## Screening point defects in crystals that contain indium for a crystal with a given substitution energy

We search among 16 point defects in crystals that contain indium for a crystal with a substitution energy of 1.06 eV, within 0.20 eV. We calculate the substitution energy for one candidate at a time with SevenNet-l3i5 in SevenNet. For each candidate, the distance to the site's neighbours is known from earlier calculations, as the following table shows.

```
candidate,crystal structure,defect,mean distance to neighbours (Å)
NaInSe2,R-3m,"S-doped, cell of 28 atoms",2.845
InCu7O4,P2/m,"N-doped, cell of 24 atoms",1.834
AlInAs2,P-4m2,"Pb-doped, cell of 32 atoms",2.791
Ga2InN3,P3m1,"Mn-doped, cell of 36 atoms",2.041
Sc9ZrIn2,P4/mmm,"Y-doped, cell of 24 atoms",3.271
GaInP2,C2/m,"Te-doped, cell of 36 atoms",2.999
AlGaIn2As4,R3m,"Ge-doped, cell of 32 atoms",2.576
Ga5InN6,Cm,"Sb-doped, cell of 36 atoms",2.519
GaIn2P3,P3m1,"Ge-doped, cell of 24 atoms",2.397
CaIn2Si2,Cmm2,"As-doped, cell of 30 atoms",2.806
Ga2InAsP2,P3m1,"S-doped, cell of 24 atoms",2.541
AlGaInP3,P3m1,"Hg-doped, cell of 24 atoms",2.555
Al3Ga2InN6,P3m1,"Sn-doped, cell of 36 atoms",2.112
InPbTe2,R-3m,"Sb-doped, cell of 28 atoms",3.114
MgIn2S4,spinel,"Ag-doped, cell of 28 atoms",2.542
YSc2InN4,P4/mmm,"C-doped, cell of 32 atoms",2.333
```

The choice of candidates follows a trend seen in earlier results for point defects in crystals that contain indium. In these, a larger distance to the site's neighbours usually comes with a lower substitution energy. For Sn-doped Al3Ga2InN6, the first candidate, the calculation gives 2.15 eV. To bring the value down, we move to C-doped YSc2InN4, which has a larger distance to the site's neighbours (2.333 Å). Its result is 2.56 eV. With C-doped YSc2InN4, the value moves the wrong way, which shows that factors besides the distance to the site's neighbours matter. We proceed with further candidates. To bring the value down, we move to Hg-doped AlGaInP3, which has a larger distance to the site's neighbours (2.555 Å). Its result is 1.80 eV. From a straight line through the two most recent results, the target corresponds to a distance to the site's neighbours of about 2.771 Å. The closest remaining crystal is Pb-doped AlInAs2 (2.791 Å), with a result of 0.82 eV. To bring the value up, we move to Ge-doped AlGaIn2As4, which has a smaller distance to the site's neighbours (2.576 Å). Its result is 1.15 eV. With this result inside the tolerance, the search identifies this crystal and concludes after five runs.